**A target Young's modulus among crystals that contain zinc**

The target is a Young's modulus of 26.9 GPa, with a tolerance of 3.0 GPa. We compute candidates from 12 crystals that contain zinc one after the other, using MACE-MPA-0 in MACE 0.3.16.

The table below lists the volume per atom of each candidate from earlier calculations.

| candidate | volume per atom (Å³) |
|---|---|
| Mg2Zn2TeSe3 (R3m) | 27.15 |
| Zn5CdSe4S2 (R3) | 23.52 |
| MgZnO2 (Cmmm) | 12.81 |
| ZnCu2SnO4 (I-4) | 13.24 |
| ZnCu2SiO4 (P-3m1) | 10.88 |
| ZnGeCl6 (R-3) | 23.46 |
| ZnCu2GeTe4 (Aem2) | 28.39 |
| Mg2ZnS3 (P3m1) | 22.21 |
| Mg3ZnGe2O8 (R-3m) | 10.61 |
| Zn6TeSO4 (Cm) | 15.47 |
| Zn2NiTe3 (Imm2) | 27.68 |
| Zn2CdCuO4 (Pm) | 13.26 |

Among crystals that contain zinc, a larger volume per atom has mostly gone together with a lower Young's modulus in earlier results, and the search makes use of this.

The search opens with ZnCu2SnO4. Its Young's modulus is 45.2 GPa.

To lower the result, we pick Zn6TeSO4, whose volume per atom is larger at 15.47 Å³. The calculation gives 82.2 GPa.

The rule of thumb fails for Zn6TeSO4, so more than the volume per atom matters here. We go on with the search. To lower the result, we pick ZnGeCl6, whose volume per atom is larger at 23.46 Å³. The calculation gives 26.0 GPa.

This crystal is the one the search looks for, and the search ends after three runs.